Among 12 crystals of three elements, the aim is a band gap of 2.387 eV (tolerance 0.100 eV). Candidates are calculated one by one using HSE06@PBE in GPAW. The structures used here were obtained from an earlier relaxation with PBEsol. Each candidate's mean atomic mass, known in advance, is given in the table.

| candidate | structure | mean atomic mass (u) |
|---|---|---|
| Zn3Se2S | Cmc2_1 | 64.36 |
| Rb2PbCl6 | Fm-3m | 65.65 |
| AlGaSe3 | Pmn2_1 | 66.72 |
| CaMgO2 | R-3m | 24.10 |
| TaNbSe5 | P2/m | 95.53 |
| Al5InN6 | R3 | 27.81 |
| Si5PbC6 | Cm | 34.97 |
| MgBeSe2 | R-3m | 47.81 |
| CaAl2Se4 | I-4 | 58.56 |
| Cd3Te2Se | P6_3mc | 111.90 |
| HfSi5N8 | F-43m | 30.78 |
| Ba2PCl | R-3m | 85.27 |

Earlier results for crystals of three elements show that a higher mean atomic mass mostly goes with a smaller band gap, which guides the choice of candidates. The first candidate is Cd3Te2Se, with a band gap of 1.056 eV. To raise the result, the search moves to a lower mean atomic mass with Ba2PCl (85.27 u), which gives 1.823 eV. Linear estimation gives a mean atomic mass of about 65.69 u for the target. Among the candidates left, Rb2PbCl6 lies nearest at 65.65 u, and its result is 2.366 eV. This crystal meets the target of 2.387 eV within the tolerance, so the search stops here.